Among 12 films that contain oxygen, a crystal with a work function of 6.275 eV, within 0.100 eV, is sought. Candidates are calculated one after another with PBE, using Quantum ESPRESSO 7.5.

Values of the mean nearest-neighbour distance from earlier calculations are available for all candidates and are collected below.

| candidate | crystal structure | film | mean nearest-neighbour distance (Å) |
|---|---|---|---|
| VWO4(100) | Cmmm | 6.6 Å | 1.8700 |
| Ag2PdO2(010) | Immm | 6.8 Å | 2.1536 |
| ZnO(110) | rock salt | 4.6 Å | 2.1117 |
| Bi2SeO2(100) | I4/mmm | 5.9 Å | 2.4168 |
| Nb2CO(11-20) | P-6m2 | 4.5 Å | 2.1305 |
| TaCrO4(100) | Cmmm | 9.8 Å | 1.9245 |
| HfTa2NbO8(010) | Imm2 | 10.5 Å | 1.9764 |
| VO2(100) | P4_2/mnm | 9.2 Å | 1.8400 |
| VMnO4(100) | Cmmm | 6.4 Å | 1.8222 |
| Co3NiPd2O6(100) | C2/m | 21.4 Å | 1.8960 |
| Sr2CuO3(100) | Immm | 7.1 Å | 2.0774 |
| Zr2HfTiO8(010) | Cmmm | 3.4 Å | 2.0009 |

The choice of the next candidate is guided by earlier results for films that contain oxygen, in which a larger mean nearest-neighbour distance is mostly accompanied by a smaller work function.

The first candidate is Sr2CuO3(100), with a calculated work function of 2.616 eV. As the value is too low, a candidate with a smaller mean nearest-neighbour distance is selected, namely VMnO4(100), with 1.8222 Å. Its result is 6.266 eV. This crystal is therefore the one sought, and the search ends here.